**Finding the biaxial strain in the (0001) plane that gives GaIn3Se2S2 (P3m1) its target volume per atom**

We want the biaxial strain in the (0001) plane at which the volume per atom of GaIn3Se2S2 (P3m1) comes to 26.496 Å³, give or take 0.070 Å³. Calculations with PBE+D3(BJ) in VASP should tell us. The settings available for runs are -3, -2, -1 and 0 %, and only those.

Starting point: -1 %, which gives 26.272 Å³. So far the result is too low. We know that stretching a crystal usually gives it more volume, so that points to 0 % as the next setting. It gives 26.642 Å³. Neither -1 % nor 0 % gets within the tolerance, although the target of 26.496 Å³ lies between their results. The closer of the two is 0 % (26.642 Å³). Drawing a straight line between them, the target would be reached at roughly -0.4 %.